The aim was a lattice parameter c of 5.03 Å for Al3NiPt (P3m1), to within 0.01 Å, by adjusting the pressure. The calculations used CHGNet 0.3.0 in the chgnet package. It should be said that the calculations are restricted to 0, 4, 8, 12 and 16 GPa.

At 0 GPa, the calculation gives 5.08 Å. Because pressure usually shortens the lattice parameters, and the current value is too high, the appropriate next step is 8 GPa. The run there gives 4.99 Å.

Drawing a straight line through the two most recent points puts the target near 4.4 GPa, so the next run is at 4 GPa, the closest setting available, and it yields 5.03 Å. With the result inside the tolerance, the search stops at this point.